# Finding the strain along [010] under uniaxial stress for a set uniaxial stress in Mo4TeSe4S3 (Pm)

This entry finds the strain along [010] under uniaxial stress at which the uniaxial stress of Mo4TeSe4S3 (Pm) reaches -1.864 GPa, within 0.200 GPa. Calculations with PET-OMAD-S+D3(BJ) in UPET supply each value. Runs are possible at -1, -0.5, +0.5 and +1 % only.

Starting at +1 %, the calculation gives 1.755 GPa. So far the result is too high, and more stretching needs more tensile stress. The next run therefore uses +0.5 % and yields 0.784 GPa.

A straight line through the last two runs reaches the target at about -0.86 %. The nearest available setting is -1 %, and it gives -1.909 GPa. The run at -1 % meets the target of -1.864 GPa with -1.909 GPa, after three runs in all.